**Setting the volume per atom of BaCaMg4P4 (P2/m) by biaxial strain in the (100) plane**

The question is at which biaxial strain in the (100) plane the volume per atom of BaCaMg4P4 (P2/m) reaches 23.541 Å³, within 0.050 Å³. I answered it with PBEsol calculations in VASP. I can only run it at 0, +1, +2 and +3 %.

Starting at 0 %, I got 22.929 Å³.

Right now the value is too low. Since stretching a crystal usually gives it more volume, I moved to +1 %. The value there is 23.246 Å³.

From the last two runs, a linear estimate gives about +1.9 %. The closest available choice is +2 %. The result there is 23.560 Å³.

That is within the tolerance, so the search stops here.

I have put every run in the table below, in order.

```
strain (%),volume per atom (Å³)
0,22.929
1,23.246
2,23.560
```